## Search over biaxial strain in the (0001) plane for a given mean nearest-neighbour distance of Si3SnC4 (P3m1)

The runs below seek the biaxial strain in the (0001) plane at which Si3SnC4 (P3m1) has a mean nearest-neighbour distance of 1.9111 Å, within 0.0005 Å. All of them were carried out with PET-MAD-S 1.6 in UPET 0.3.1. The settings available for runs are 0, +0.75, +1.5 and +2.25 %, and each run uses exactly one of them.

The initial run is made at 0 % and gives 1.9078 Å. The result up to here was too low. Given that stretching a crystal usually moves its atoms apart, the appropriate next setting was +0.75 %, and it gave 1.9110 Å. This meets the target of 1.9111 Å within the tolerance, and the search stopped after two runs in total.